The biaxial strain in the (010) plane is sought at which MgGeO3 (Cmcm) has a mean nearest-neighbour distance of 1.924 Å, with a tolerance of 0.002 Å. Calculations with PET-MAD-S 1.6+D3(BJ) in UPET decide the question. Calculations are available only at the following settings: -2, -1, 0, +1 and +2 %.

A first calculation at -1 % returns 1.916 Å. Present result: too low. Relevant relation: stretching a crystal usually moves its atoms apart. Next setting: 0 %. Result at 0 %: 1.924 Å. The tolerance is met, and no further runs are needed. The search took two runs.